Which of 14 crystals of space group P6_3/mmc has a band gap of 3.27 eV, to within 0.20 eV? The band gap is calculated for one candidate at a time, with PBE0@PBE in GPAW 26.7.0. The crystal structures had been relaxed with PBEsol before these calculations were carried out.

Each candidate is listed below together with its mean atomic mass, which is known in advance.

| candidate | mean atomic mass (u) |
|---|---|
| LuGaO3 | 59 |
| LiNbS2 | 41 |
| NaS | 28 |
| KNbS2 | 49 |
| Mg4Ga2O7 | 27 |
| InTlS2 | 96 |
| KNbO2 | 41 |
| Sr3ReH7 | 41 |
| KMgBO3 | 20 |
| MgAgBO3 | 32 |
| MgMoN2 | 37 |
| YAlO3 | 33 |
| KO | 28 |
| Li3Sb | 36 |

In earlier results for crystals of space group P6_3/mmc, crystals with a higher mean atomic mass have usually had a smaller band gap. The search makes use of this trend.

The first candidate is MgMoN2, whose band gap comes out at 1.96 eV. To bring the value up, we pick a crystal with a lower mean atomic mass: Mg4Ga2O7, at 27 u. This gives 4.84 eV. From a straight line through the two most recent results, we need a mean atomic mass of about 32 u. MgAgBO3, with 32 u, is the closest of the remaining candidates and gives 3.14 eV. That is within the tolerance, so the search ends here after three runs.